# Solving for the biaxial strain in the (0001) plane at which CaMg2As2 (P-3m1) reaches a target band gap

The question is at which biaxial strain in the (0001) plane the band gap of CaMg2As2 (P-3m1) reaches 2.379 eV. A tolerance of 0.010 eV is allowed. Calculations with GLLB-SC in GPAW answer it. The crystal structures were relaxed beforehand with PBEsol. Only the following settings can be computed: -0.75, 0, +0.75 and +1.5 %.

First run: at -0.75 %, the value is 2.633 eV. An extreme setting was tried first. The value there is too high. Only one direction is left open. Setting 0 % is run next. It yields 2.546 eV. The linear estimate from the last two runs is about +1.44 %. We run the nearest setting, +1.5 %. The result is 2.381 eV. The result is close enough to 2.379 eV. No further run is needed.